The search for a specified density of states near the Fermi level among crystals that contain iron

Using PBEsol in SIESTA, we calculate the density of states near the Fermi level of one candidate after another from 16 crystals that contain iron until one comes within 0.020 states/eV per atom of 0.766 states/eV per atom. All structures had first been relaxed with r2SCAN, and the calculations were then done on them.

The table below gives the mean atomic mass of each candidate, which is known in advance.

```
candidate      structure  mean atomic mass (u)
LuFe2BiO6         P4/mmm                  59.2
Fe3Ge           P6_3/mmc                  60.0
InFe              P6/mmm                  85.3
Sr2TaFeO6         P4/mmm                  50.8
Fe2PtSn            F-43m                 106.4
Fe2NiPt5          I4/mmm                 143.2
FeSb              P6/mmm                  88.8
BaY2FeO6             R-3                  46.7
La2AlFeSe6         Fm-3m                  83.4
GaFe2Pt            F-43m                  94.1
Ba2Fe2Se2Br2O     I4/mmm                  80.0
MnFe2Pt5          I4/mmm                 142.8
Fe2CoPt5          I4/mmm                 143.3
Fe2PdPt5          I4/mmm                 149.2
Fe4AsC2Cl          P-6m2                  44.7
CaSc2FeO6            R-3                  28.2
```

For crystals that contain iron, previous results indicate that the density of states near the Fermi level is mostly higher where the mean atomic mass is higher. The search makes use of this when choosing the next crystal.

For the first candidate, La2AlFeSe6, the density of states near the Fermi level comes out at 0.739 states/eV per atom.

As the result lies below the target, the next choice is FeSb, with a higher mean atomic mass of 88.8 u. It gives 0.849 states/eV per atom.

As the result lies above the target, the next choice is InFe, with a lower mean atomic mass of 85.3 u. It gives 0.764 states/eV per atom.

Since this agrees with 0.766 states/eV per atom, the crystal sought has been found, after three runs.